On finding a specified elastic constant C11 among crystals of two elements

This section searches 11 crystals of two elements for an elastic constant C11 of 569.7 GPa within 30.0 GPa, calculating one candidate at a time with LDA in the unnamed plane-wave code.

The mean nearest-neighbour distance of each candidate is known from earlier calculations and is listed in the following table.

| candidate | structure | mean nearest-neighbour distance (Å) |
|---|---|---|
| TaN | P-62m | 2.06 |
| ScN | rock salt | 2.21 |
| TlAg | P4/mmm | 3.01 |
| WN | WC type | 2.17 |
| TaC | P-62m | 2.14 |
| Mg2Ge | antifluorite | 2.72 |
| Cu4Pt | R-3m | 2.49 |
| CdO | wurtzite | 2.15 |
| LiAg | P4/mmm | 2.64 |
| VN | rock salt | 2.02 |
| RuO2 | Pa-3 | 1.96 |

Among crystals of two elements, a larger mean nearest-neighbour distance has mostly gone with a lower elastic constant C11 in earlier results, and the choice is made accordingly. The first calculation, for ScN, yields an elastic constant C11 of 466.0 GPa. Since the value is too low, the search moves to a smaller mean nearest-neighbour distance and takes VN (2.02 Å), which yields 750.9 GPa. Joining the two most recent results by a straight line indicates a mean nearest-neighbour distance of about 2.14 Å. Among those left, TaC (2.14 Å) lies nearest and gives 311.2 GPa. A straight line through the two latest results reaches the target at a mean nearest-neighbour distance near 2.07 Å. With 2.06 Å, TaN is the nearest remaining candidate and gives 582.3 GPa. This crystal is therefore the one sought, and the search ends.